**Finding a crystal with a chosen band gap among crystals that contain zinc**

Our task is to find, among 9 crystals that contain zinc, a crystal with a band gap of 0.62 eV, within 0.10 eV. Each candidate gets its own PBE calculation in CP2K 2026.2.

Here is the mean nearest-neighbour distance for each candidate, taken from earlier calculations.

```
candidate    structure  mean nearest-neighbour distance (Å)
Zn7Te2Se2S3       Imm2                                 2.44
Zn2Cd2TeS3          Pm                                 2.45
HfTaZnRe         F-43m                                 2.81
ZnAl4CdO8        F-43m                                 1.96
Zn3Cd5SeS7        P3m1                                 2.48
ZnSiO3            Ibam                                 1.70
Cu2ZnSnSe4       I-42m                                 2.48
ScZn2Au        Heusler                                 2.78
ZnIn           WC type                                 2.95
```

For crystals that contain zinc, earlier results tell us something useful: when the mean nearest-neighbour distance is larger, the band gap is mostly smaller. So we let the mean nearest-neighbour distance steer the search.

We try ZnIn first and find 0.00 eV.

Since we're below the target, we try ScZn2Au, with its smaller mean nearest-neighbour distance of 2.78 Å. It gives 0.00 eV.

Too low. We move to a smaller mean nearest-neighbour distance and take Zn3Cd5SeS7, whose mean nearest-neighbour distance is 2.48 Å. It gives 0.62 eV.

This crystal fits 0.62 eV, and the search ends here after three runs.